**Selecting a crystal with a target effective electron mass from crystals that contain scandium**

This section seeks, among 11 crystals that contain scandium, a crystal whose effective electron mass equals 0.58 mₑ to within 0.01 mₑ, with each candidate calculated in turn using optB88-vdW as implemented in SIESTA 5.4.2. Structural relaxation had been performed earlier with r2SCAN, and the resulting crystal structures were used as they were. Previous calculations supply the minimum direct gap of all candidates considered here, which are listed in the following table.

\begin{tabular}{lrr}
\hline
candidate & structure & minimum direct gap (eV) \\
\hline
Ba4Y2ScAlSe10 & Cm & 1.805 \\
Sc2Al2InN5 & C2/m & 2.040 \\
YScAlN3 & C2/m & 1.161 \\
YScGaN3 & C2/m & 1.111 \\
YSc2In2N5 & Imm2 & 1.004 \\
Ba4Y2ScInSe10 & Cm & 1.508 \\
Y2Sc2InN5 & C2/m & 1.261 \\
Y6ScInN8 & C2/m & 0.749 \\
YScInN3 & C2/m & 1.125 \\
Ba4Y2ScSbSe10 & Cm & 1.383 \\
Sc2Ga2InN5 & C2/m & 2.039 \\
\hline
\end{tabular}

Earlier results for crystals that contain scandium show that those with a larger minimum direct gap mostly have a larger effective electron mass, and this trend guides the choice of candidates.

Starting with YScAlN3, the calculation gives an effective electron mass of 0.30 mₑ. With the value too low, the next choice is Sc2Al2InN5, which has a larger minimum direct gap of 2.040 eV and gives 0.57 mₑ. This crystal is therefore the one that was sought, and the search ends here.